Using PBEsol in GPAW, we search for the strain along [111] under uniaxial stress at which the isotopically pure lattice thermal conductivity at 300 K of Li2S (antifluorite) lies within 0.04 W/(m K) of 14.99 W/(m K). We are restricted to the settings -3, -2, -1 and 0 %, and no other runs can be performed.

A first calculation at -3 % yields 15.22 W/(m K). The first run sat at the very edge of the available settings, and its value came out too high. That leaves only one direction in which to move, so the next run uses -2 %. The result is 15.19 W/(m K). The value moved the right way, though not far enough. A run further on, at 0 %, gives 14.39 W/(m K). Since the target falls between the values at -2 % and 0 %, we try -1 %, a setting in between, and obtain 14.97 W/(m K). This is within the tolerance of the target, so the search ends here. By interpolation between the runs, the exact target of 14.99 W/(m K) corresponds to about -1.09 %.